Locating a desired minimum direct gap among crystals that contain indium

To find which of 9 crystals that contain indium has a minimum direct gap of 0.301 eV within 0.060 eV, I calculated the candidates one by one using VASP 6.6.1 at the r2SCAN level. The structures used here had previously been relaxed with PBEsol. The search draws on the known mean atomic mass of each candidate, given in this table.

| candidate | structure | mean atomic mass (u) |
|---|---|---|
| Ga2InBN4 | Pm | 40 |
| InCuW2O8 | P2 | 56 |
| BaInAs | P3m1 | 109 |
| GaIn2As3 | Imm2 | 87 |
| GaInCdO4 | R3m | 52 |
| AlGa2In2P5 | R3m | 55 |
| GaIn3As2P2 | Pmm2 | 78 |
| AlGaIn2Sb2As2 | Pmm2 | 90 |
| In2Ge2O7 | C2/m | 44 |

The choice was guided by earlier results for crystals that contain indium, in which a higher mean atomic mass mostly came with a smaller minimum direct gap.

1. A first calculation for AlGaIn2Sb2As2 gave 0.240 eV.
2. The value was too low. GaIn3As2P2 has a lower mean atomic mass (78 u) and gave 0.647 eV.
3. From the last two results, a linear estimate pointed to a mean atomic mass of about 88 u. Among the remaining candidates, GaIn2As3 was closest, with 87 u, and its result was 0.267 eV.

That places the crystal within the tolerance, and the search among the candidates ended there.